**Finding the strain along [001] under uniaxial stress that gives BaTi2PbO6 (Pmm2) a target density**

This workflow looks for the strain along [001] under uniaxial stress that brings the density of BaTi2PbO6 (Pmm2) to 7.00 g/cm³, with a tolerance of 0.01 g/cm³. The calculations use PBEsol in VASP 6.6.1. Calculations are possible at -2, -1, 0, +1 and +2 %. Settings in between these values are not covered.

At 0 %, the first calculation gives 7.04 g/cm³.

The current result is too high. Since stretching a crystal usually lowers its density, the next setting is chosen on the side that corrects this, which is +1 %. It gives 7.00 g/cm³.

The search is complete after two runs, because this value is within the tolerance.